Which of 9 crystals that contain vanadium has a formation energy of -0.5030 eV/atom, within 0.0400 eV/atom? The formation energy is calculated for one candidate at a time with PET-OMAD-S in UPET.

The table lists the known mean atomic mass of every candidate.

<table>
<tr><th>candidate</th><th>mean atomic mass (u)</th></tr>
<tr><td>Ti3VSi2Ge2 (Pm)</td><td>49.5</td></tr>
<tr><td>ZrHfV2Re2 (Imm2)</td><td>124.0</td></tr>
<tr><td>V6AlSb (Pm-3)</td><td>56.8</td></tr>
<tr><td>V2Si3Ge (Amm2)</td><td>43.1</td></tr>
<tr><td>Ta2NbV2C5 (Imm2)</td><td>61.7</td></tr>
<tr><td>VW2 (Fmmm)</td><td>139.5</td></tr>
<tr><td>ZrV3CN3 (Amm2)</td><td>37.3</td></tr>
<tr><td>Nb3V3CN5 (Cm)</td><td>42.8</td></tr>
<tr><td>NbVCN (R3m)</td><td>42.5</td></tr>
</table>

Earlier results for crystals that contain vanadium show that those with a higher mean atomic mass mostly have a higher formation energy, which guides the choice of candidates.

Calculation begins with Ti3VSi2Ge2, whose formation energy is -0.6552 eV/atom. Too low, so the search turns to a higher mean atomic mass, choosing Ta2NbV2C5 (61.7 u), which gives -0.5760 eV/atom. To raise the result, ZrHfV2Re2, with a higher mean atomic mass of 124.0 u, is calculated next: -0.3278 eV/atom. No untried candidate has a mean atomic mass between 61.7 u and 124.0 u, the interval in which the sought crystal is expected to lie according to the results so far and the rule guiding the search. The search therefore closed with Ta2NbV2C5 as the closest case, at -0.5760 eV/atom.